Search among crystals that contain zirconium for a given volume per atom

Goal: which of 11 crystals that contain zirconium has a volume per atom of 11.587 Å³, within 0.300 Å³? Volume per atom calculated one candidate at a time, with SevenNet-l3i5 in SevenNet 0.13.0.

Mean atomic mass for all candidates, known beforehand:

| candidate | structure | mean atomic mass (u) |
|---|---|---|
| ZrAl | P4/mmm | 59.1 |
| ZrVPb2S6 | P-3m1 | 74.9 |
| Sr2ZrHfO6 | P4/mcc | 54.1 |
| ZrNbN2 | P-6m2 | 53.0 |
| Zr3N2 | R-3c | 60.3 |
| Y2ZrHfO7 | Imma | 50.9 |
| Zr3NbN4 | Pm-3m | 52.8 |
| ZrHf2SiO8 | Pmm2 | 50.4 |
| SrLiZrNbO6 | F-43m | 37.5 |
| ZrTaC2 | P-6m2 | 74.0 |
| Zr3HfO8 | Amm2 | 48.3 |

For crystals that contain zirconium, a higher mean atomic mass mostly goes with a larger volume per atom. That is from earlier results. We use it to pick the next candidate. Run 1 is ZrAl. Its volume per atom comes out at 19.394 Å³. The value is too high. With a lower mean atomic mass of 48.3 u, Zr3HfO8 is next and gives 11.634 Å³. This is the one. We stop here.